To find an elastic constant C13 of 77.1 GPa, within 3.0 GPa, among 8 crystals of three elements, we calculate the elastic constant C13 of single candidates in turn, with PET-OMAD-S+D3(BJ) in UPET. Earlier calculations have already provided the mean nearest-neighbour distance for all candidates. They are collected in the following table.

| candidate | structure | mean nearest-neighbour distance (Å) |
|---|---|---|
| TiSiC2 | P6_3mc | 1.9078 |
| SnPbSb2 | R3m | 2.8358 |
| ScSbSe3 | R3m | 2.6824 |
| TiSi3C4 | R3m | 1.8896 |
| ScInN2 | R-3m | 2.2421 |
| Al2AsP | P3m1 | 2.3745 |
| Al3SbP2 | P3m1 | 2.3906 |
| Al5As2P3 | I-4m2 | 2.3722 |

For crystals of three elements, earlier results suggest that mean nearest-neighbour distance and elastic constant C13 mostly move in opposite directions. A candidate with a larger mean nearest-neighbour distance is therefore likely to have a lower elastic constant C13, and we choose accordingly.

1. We begin with ScInN2, for which the calculation gives 104.2 GPa.
2. Too high, then, and so the next candidate should have a larger mean nearest-neighbour distance. We take Al3SbP2 (2.3906 Å) and find 42.0 GPa.
3. Joining the last two results by a straight line, we expect the target at a mean nearest-neighbour distance near 2.3068 Å. The closest remaining candidate is Al5As2P3 (2.3722 Å), which gives 63.9 GPa.

After three runs, the search ends without a match. Taken together, the results so far and the rule that guided the search place the wanted crystal at a mean nearest-neighbour distance between 2.2421 Å and 2.3722 Å, yet none of the untried candidates falls in that range. The closest result was that of Al5As2P3, at 63.9 GPa.